The formation energy of crystals of space group C2 that contain carbon and the search for a target value

Among 14 crystals of space group C2 that contain carbon, the one with a formation energy of 0.4545 eV/atom, within 0.1000 eV/atom, is sought. The formation energy is calculated for one candidate at a time, with MACE-MPA-0 in MACE.

For each candidate, mean nearest-neighbour distance has already been calculated. The results are given in the table.

<table>
<tr><th>candidate</th><th>mean nearest-neighbour distance (Å)</th></tr>
<tr><td>Si4Ge3CO16</td><td>1.5992</td></tr>
<tr><td>Ge3Pb2C5</td><td>2.0442</td></tr>
<tr><td>AuPd5C2</td><td>2.0983</td></tr>
<tr><td>Si3Pb2C5</td><td>1.9877</td></tr>
<tr><td>CoPd5C2</td><td>2.0005</td></tr>
<tr><td>NaYC2O6</td><td>1.5093</td></tr>
<tr><td>Si3CO8</td><td>1.5321</td></tr>
<tr><td>Ti2Ta3NbC6</td><td>2.1961</td></tr>
<tr><td>Si3C2O10</td><td>1.4898</td></tr>
<tr><td>Ti5NbC2N2</td><td>2.0985</td></tr>
<tr><td>TaNb7C4N4</td><td>2.2421</td></tr>
<tr><td>Cu4SiCO6</td><td>1.6124</td></tr>
<tr><td>SnC3O8</td><td>1.4209</td></tr>
<tr><td>SiGe7Sn2C10</td><td>2.0017</td></tr>
</table>

For crystals of space group C2 that contain carbon, earlier results indicate that mean nearest-neighbour distance and formation energy mostly rise together. The candidates are chosen with this in mind.

The search begins with Ge3Pb2C5. It gives 0.8226 eV/atom. This is too high. So a crystal with a smaller mean nearest-neighbour distance is taken next: Si3Pb2C5, with 1.9877 Å. It gives 0.4755 eV/atom. With this crystal, the search is complete after two runs.